The task is to find which of 9 crystals of space group Cm that contain nitrogen has a mean nearest-neighbour distance of 1.530 Å, within 0.020 Å. The mean nearest-neighbour distance is calculated one candidate at a time with PBE in Quantum ESPRESSO.

For each candidate, the mean atomic mass is already known, as listed below.

| candidate | mean atomic mass (u) |
|---|---|
| ScAlIn2N4 | 45 |
| Nb5VN3 | 62 |
| AlB2N3 | 15 |
| ScAl2GaIn2N6 | 40 |
| Al2In4P3N3 | 54 |
| Al3Ga3As2N4 | 41 |
| B2AsN | 28 |
| Al2GaN3 | 28 |
| ZrSiN2O | 33 |

For crystals of space group Cm that contain nitrogen, earlier results suggest a trend: the mean atomic mass and the mean nearest-neighbour distance tend to rise together, so those with a higher mean atomic mass mostly have a larger mean nearest-neighbour distance. This guides which one to pick.

1. Starting with ScAlIn2N4, the calculated mean nearest-neighbour distance is 2.018 Å.
2. This is more than the target, which points toward a lower mean atomic mass. AlB2N3, with 15 u, gives 1.543 Å.

This crystal is the answer, since its result is within the tolerance of the target.